This search goes through 16 crystals of space group Pmm2 to find a Debye temperature of 179.1 K, within 20.0 K. We calculate the Debye temperature with MACE-MPA-0 in MACE for one crystal at a time. The following table collects the volume per atom of the candidates, as earlier calculations give it.

| candidate | volume per atom (Å³) |
|---|---|
| TiNbCN | 10.867 |
| Al2GaBN4 | 9.582 |
| Co2AgIr | 13.885 |
| CoNi2Cu | 11.199 |
| BaSrHf2O6 | 14.525 |
| Sc2GaAuGe2 | 18.669 |
| Al3B3AsP5 | 16.192 |
| AlGa2InSb4 | 31.259 |
| MnCoNiPd | 12.911 |
| MnFeCoNi5 | 11.325 |
| TaNbC2 | 11.735 |
| Ag12Sn3Sb | 19.620 |
| In3Ag3Sb2 | 26.569 |
| MnFe2Co3Ni6 | 11.265 |
| ScInN2 | 12.210 |
| NbVCN | 10.214 |

Among crystals of space group Pmm2, a larger volume per atom mostly goes with a lower Debye temperature, as earlier results show. The search uses this to choose its candidates.

A first calculation for MnFe2Co3Ni6 yields 492.8 K. Since the value is too high, we choose Ag12Sn3Sb, with a larger volume per atom of 19.620 Å³. The calculation gives 174.4 K. With this result, the search has found the crystal it needs.